Using PBEsol in GPAW 26.7.0, we calculated the substitution energy for one candidate at a time in order to find which of 11 indium-doped crystals reaches 0.898 eV within 0.040 eV. Earlier calculations provide the change in volume per atom of each candidate. These are collected in the following table.

```
candidate     crystal structure                      defect  change in volume (%)
Ge3TeSeS                   P3m1  In-doped, cell of 24 atoms                 0.846
ZnCd5Se6                     R3  In-doped, cell of 24 atoms                 1.284
Cs2SnI6                   Fm-3m  In-doped, cell of 36 atoms                -0.147
GaAlAs2                   P-4m2  In-doped, cell of 32 atoms                 1.211
CsGeBr3                     R3m  In-doped, cell of 35 atoms                 0.296
SiGe                 I2_12_12_1  In-doped, cell of 32 atoms                 1.712
Si4SnC5                    P3m1  In-doped, cell of 40 atoms                -0.210
MoSiC2                    P-4m2  In-doped, cell of 32 atoms                 1.231
Ti2NbAl3                  P-3m1  In-doped, cell of 36 atoms                 0.904
Sn4Pb2Te3Se3               P2/m  In-doped, cell of 24 atoms                -0.533
Al5CuW2                  P4/mmm  In-doped, cell of 32 atoms                 1.282
```

Earlier data for indium-doped crystals suggest that the change in volume per atom and the substitution energy vary together: where the change in volume per atom is larger, the substitution energy is mostly higher as well. The choice of candidates followed this pattern.

The initial candidate was In-doped Ti2NbAl3, whose substitution energy came out at 0.522 eV. The result lies below the target. The next candidate, In-doped ZnCd5Se6, has a larger change in volume per atom (1.284 %) and gave 0.840 eV. Since the value was too low, In-doped SiGe was calculated next, its change in volume per atom of 1.712 % being larger. The result was 0.894 eV. As the value lies within the tolerance, this is the crystal sought, found after three runs.